**Share of Ge replaced by Si as a control on the lattice parameter a of Ge (diamond)**

At which share of Ge replaced by Si would the lattice parameter a of Ge (diamond) come to 5.43 Å, within 0.01 Å? We answered this with PET-OMAD-S runs in UPET. Runs were possible only at 0, 12.5, 50, 87.5 and 100 %.

The search began at 0 %, with a result of 5.67 Å. Because the first run, at an extreme setting, already gave a value that was too high, the search could only move in one direction. 50 % came next and gave 5.54 Å. Following a straight line through the previous two runs to about 92 %, we ran at the nearest setting, 87.5 %, and obtained 5.46 Å. Moving further in the same direction, we ran at 100 % and obtained 5.43 Å. It was within the tolerance, so the search stopped there.